**Searching crystals of three elements for a set band gap**

We searched 8 crystals of three elements for a band gap of 2.532 eV within 0.100 eV, running HSE06 in VASP on one candidate at a time. The geometries used here came from an earlier relaxation with PBEsol. The known mean atomic mass of all candidates is given below.

```
candidate	structure	mean atomic mass (u)
Al2InN3	I-4m2	35.1
CdSiN2	R3m	42.1
Hf2SeN2	Immm	92.8
MgSc2S4	spinel	34.6
ZnGeAs2	I-42d	72.0
CuAuTe	Cmcm	129.4
Ga2CdS4	spinel	54.3
Cs4SnTe4	P-43m	129.0
```

For crystals of three elements, a higher mean atomic mass had mostly come with a smaller band gap in earlier results, so the search followed that trend. The search began with CuAuTe, at 0.000 eV. The value fell short of the target, so we moved to a lower mean atomic mass and took CdSiN2 (42.1 u), which gave 0.563 eV. To bring the value up, we picked MgSc2S4, with a lower mean atomic mass of 34.6 u, and obtained 2.617 eV. With this result the crystal was identified, and the search was complete.